I sought the strain along [100] under uniaxial stress at which the mean nearest-neighbour distance of Si4GeSn2C5 (Pm) reaches 1.983 Å within 0.001 Å, using r2SCAN calculations in VASP 6.6.1. Calculations can be carried out only at the following settings: -2.4, -1.2, 0, +1.2 and +2.4 %.

The initial calculation at 0 % resulted in 1.987 Å. Given that stretching a crystal usually moves its atoms apart, and that the value so far was too high, the appropriate next setting was -1.2 %. At this setting I found 1.985 Å. A straight line through the last two runs reaches the target at about -2.4 %. The nearest available setting is -2.4 %, which gave 1.983 Å. This meets the target: at -2.4 % the value is 1.983 Å, reached after three runs.